Search for the share of Mo replaced by W that gives TiMoSe4 (P-6m2) a target lattice parameter c

At which share of Mo replaced by W does TiMoSe4 (P-6m2) have a lattice parameter c of 12.546 Å? A deviation of up to 0.004 Å is accepted. The search uses PBE+D3(BJ) calculations run in VASP 6.6.1. Calculations can be performed at 0, 33.3, 66.7 and 100 % and at no other setting.

The first setting is 0 %. It yields 12.488 Å. Step one took the extreme setting. The value came out too low. This leaves settings on a single side. 66.7 % is chosen next. The result is 12.548 Å. The condition is fulfilled. No further runs are needed.